## Choice of a crystal with a prescribed band gap from crystals that contain fluorine

Among 11 crystals that contain fluorine, one with a band gap of 11.22 eV, within 0.20 eV, was sought by calculating candidates in sequence with ABINIT and G0W0@PBE. The structures used here had previously been relaxed with PBEsol.

The search draws on the known mean atomic mass of each candidate, given in this table.

```
candidate	mean atomic mass (u)
RbClF2 (R-3m)	39.7
PbClF (P4/nmm)	87.2
CsCaF3 (cubic perovskite)	46.0
InF3 (ReO3 type)	43.0
CsMgF3 (cubic perovskite)	42.8
CsF (rock salt)	76.0
AgBiF4 (Cmmm)	65.5
RbMgF3 (cubic perovskite)	33.4
BaLiF3 (cubic perovskite)	40.3
LaOF (half-Heusler)	58.0
CsSrF3 (cubic perovskite)	55.5
```

The choice was guided by earlier results for crystals that contain fluorine, in which a higher mean atomic mass mostly came with a smaller band gap.

1. I began with CsMgF3, which gave 10.50 eV.
2. This is too low, so I turned to a crystal with a lower mean atomic mass: RbClF2, whose mean atomic mass is 39.7 u. It gave 7.28 eV.
3. The result for RbClF2 moved away from the target, against the rule of thumb, so the mean atomic mass is not all that counts. As the result was below the target, the next candidate needed a lower mean atomic mass. RbMgF3, with 33.4 u, gave 11.26 eV.

With this result inside the tolerance, this crystal is the one sought, found after three runs.